Which of 8 crystals of space group Imm2 that contain oxygen reaches an effective electron mass of 1.2 mₑ, within 0.1 mₑ? Each candidate is calculated in turn with PBE in GPAW 26.7.0.

For each candidate the band gap is known from earlier calculations and appears in the following table.

```json
[
  {"candidate": "BaHfAl2O6", "band gap (eV)": 3.848},
  {"candidate": "SrHfAl2O6", "band gap (eV)": 4.032},
  {"candidate": "Mg2Zn2SiSnO8", "band gap (eV)": 1.796},
  {"candidate": "Na2In2SeO3", "band gap (eV)": 0.314},
  {"candidate": "ZrSiO4", "band gap (eV)": 4.872},
  {"candidate": "ScPb2SbO6", "band gap (eV)": 2.798},
  {"candidate": "Na2Sb2SeO3", "band gap (eV)": 1.063},
  {"candidate": "CaHfAl2O6", "band gap (eV)": 4.178}
]
```

Since earlier results for crystals of space group Imm2 that contain oxygen mostly pair a larger band gap with a larger effective electron mass, the search is steered accordingly.

The calculation for Na2Sb2SeO3, taken first, yields 0.8 mₑ. This result is too low, so a crystal with a larger band gap is taken next: ScPb2SbO6, with a band gap of 2.798 eV. It gives 0.4 mₑ. Contrary to the rule of thumb, ScPb2SbO6 lies further from the target, which shows that the band gap does not decide alone. The search continues. Since the result is too low, CaHfAl2O6 is taken next, with its larger band gap of 4.178 eV. It gives 1.2 mₑ. The crystal sought is thus found, its value meeting the target of 1.2 mₑ within the tolerance.